Worked example: the biaxial strain in the (0001) plane at which TaNb3C3 (R3m) reaches a given mean nearest-neighbour distance

Here the biaxial strain in the (0001) plane is varied until the mean nearest-neighbour distance of TaNb3C3 (R3m) lies within 0.001 Å of 2.209 Å. Every run uses MACE-MPA-0 and the program MACE. Only the settings 0, +0.5, +1 and +1.5 % can be computed. Intermediate values are not available.

We begin at 0 % and obtain 2.200 Å. As the current value is too low and stretching a crystal usually moves its atoms apart, the search moves to +1 %. This gives 2.206 Å. From a linear estimate, about +1.50 % should hit the target. The closest available setting is +1.5 %, and its result is 2.209 Å. This meets the target of 2.209 Å within the tolerance, and the search ends after three runs.